This section searches 8 crystals of space group P6/mmm for a density of 2.59 g/cm³ within 0.50 g/cm³, calculating one candidate after another with PBE in the unnamed plane-wave code.

The following table gives the known mean atomic mass of all candidates.

\begin{tabular}{lr}
\hline
candidate & mean atomic mass (u) \\
\hline
Ge2SbO3 & 53 \\
Re2Sb & 165 \\
Ti2SnS & 62 \\
Au2Os & 195 \\
B7P & 13 \\
Zn2BeSe3 & 63 \\
Si4Ge & 37 \\
MgTlF4 & 51 \\
\hline
\end{tabular}

Earlier results for crystals of space group P6/mmm show that those with a higher mean atomic mass mostly have a higher density. This guides the choice of the next candidate.

The first candidate is Re2Sb, with a density of 14.93 g/cm³.

Too high. Next: MgTlF4, with a lower mean atomic mass (51 u). Result: 6.02 g/cm³.

Since the value lies above the target, B7P is chosen for its lower mean atomic mass of 13 u. It yields 2.07 g/cm³.

A linear estimate gives about 18 u for the mean atomic mass required. Among the candidates not yet calculated, Si4Ge is closest at 37 u. Its result is 3.52 g/cm³.

Outcome after four runs: no match. Expected range of mean atomic mass, from the results and the search rule: 13 u to 37 u. Untried candidates in this range: none. Closest result: B7P, at 2.07 g/cm³.